# Tuning the in-plane stress of Ti3NbO8 (P2/m) by biaxial strain in the (100) plane

We looked for the biaxial strain in the (100) plane at which the in-plane stress of Ti3NbO8 (P2/m) comes to 7.14 GPa, allowing a tolerance of 0.80 GPa. Each run used SevenNet-l3i5 in SevenNet 0.13.0. Bear in mind that we can only look at -3, -1.5, +1.5 and +3 %, since those are the settings for which runs can be done here.

The search begins at -1.5 %, which gives -3.89 GPa.

The value so far is too low. Since more stretching needs more tensile stress, the next setting to try is +3 %, which gives 7.48 GPa.

That meets the target within the tolerance, which ends the search after two runs.